Which of these 8 films that contain hydrogen has an ionisation energy of 6.948 eV, within 0.100 eV? We find out by running PBE0@PBE in GPAW on one candidate at a time. We don't relax the structures in these runs. That step uses r2SCAN, a different method, and happens first.

We know the band gap of every candidate from earlier calculations. The table shows them.

```
candidate       crystal structure    film  band gap (eV)
Na2PtH6(111)                Fm-3m  12.5 Å            5.5
Li4HN(001)                 I4_1/a   7.4 Å            2.5
CaGaGeH(11-20)               P3m1   4.2 Å            1.7
KHF2(100)                  I4/mcm  14.0 Å            9.8
H4BrN(110)                  P-43m  11.2 Å            5.7
K2HBrO(100)                P2_1/m  12.6 Å            5.7
InHO2(100)                 Pmn2_1   8.3 Å            3.8
LiH(001)                rock salt  16.1 Å            3.9
```

For films that contain hydrogen, earlier results tell us something useful: when the band gap is larger, the ionisation energy is mostly higher too. So we let the band gap steer the search.

We start with Li4HN(001), and its ionisation energy comes out at 3.577 eV. That lands too low. We choose H4BrN(110), which has a larger band gap of 5.7 eV, and get 6.849 eV. Here we find it: this is the crystal we are after.